This search goes through 10 crystals that contain cobalt one at a time, calculating the density with PBEsol in VASP 6.6.1, until one reaches 11.942 g/cm³ within 0.300 g/cm³.

Known values of mean atomic mass for all candidates:

| candidate | structure | mean atomic mass (u) |
|---|---|---|
| ZrAl8Co4 | I4/mmm | 41.8 |
| CoRu7 | P4/mmm | 95.8 |
| CoNi2Cu2Pt | P3m1 | 83.1 |
| Co2Ir | P-3m1 | 103.4 |
| Co3Sn2SeS | R3m | 75.0 |
| Co2NiRuSi8 | Cm | 41.9 |
| Cr3CoAs4 | P2/m | 64.3 |
| CoNiPdRuSi8 | Cm | 45.8 |
| TiCoNiSi6 | P3m1 | 37.1 |
| Co4NiPdS8 | F-43m | 47.0 |

Earlier results for crystals that contain cobalt show that those with a higher mean atomic mass mostly have a higher density, which guides the choice here.

A first run on Cr3CoAs4 returns a density of 7.217 g/cm³. Below target, hence a candidate with a higher mean atomic mass: CoRu7, with 95.8 u, giving 12.251 g/cm³. That is too high, so a crystal with a lower mean atomic mass is next: CoNi2Cu2Pt, whose mean atomic mass is 83.1 u. It gives 11.753 g/cm³. That matches the target of 11.942 g/cm³. Search closed after three runs.